I looked for the pressure at which the lattice parameter c of Al6Co2Pt (P4/mmm) reaches 8.0537 Å, within 0.0050 Å, by calculating it with PBE in VASP 6.6.1. Only 0, 2, 4, 6 and 8 GPa can be used as settings.

Starting at 8 GPa, I obtain 8.0280 Å.
The value so far is too low. Since pressure usually shortens the lattice parameters, I moved to 6 GPa, which gave 8.0525 Å.
This is within the tolerance of the target, so I stopped the search here.